## Adjusting the strain along [0001] under uniaxial stress to give Mg2ZnO3 (P-3m1) a chosen band gap

The aim is a band gap of 3.16 eV for Mg2ZnO3 (P-3m1), within 0.01 eV, by changing the strain along [0001] under uniaxial stress. Each setting was calculated with PBEsol, using VASP. Since the calculations can only be done at -3, -2, -1 and 0 %, the question really comes down to which of these settings gets closest.

At 0 %, the starting point, the result is 3.04 eV.

Starting at an extreme setting has a useful consequence here: the value was too low, so every remaining candidate lies on the same side. The next run used -2 % and returned 3.16 eV. This result is within the tolerance, which ends the search.